Problem: at which biaxial strain in the (100) plane does the volume per atom of Ti3TaSi2Ge2 (Pmmm) reach 15.382 Å³, to within 0.050 Å³? This is answered by calculations with PBE in GPAW. Only -4.5, -3, -1.5 and 0 % may be used as settings for the runs.

Starting at −3 %, the calculation gives 15.284 Å³. The value so far is too low. Since stretching a crystal usually gives it more volume, the next setting to try is −1.5 %, which gives 15.521 Å³. So no available setting reaches 15.382 Å³ within the tolerance: −3 % and −1.5 % are neighbours whose results lie on either side of it. We settle on −3 %, the closer of the two, with 15.284 Å³. By linear interpolation the target corresponds to about −2.4 %.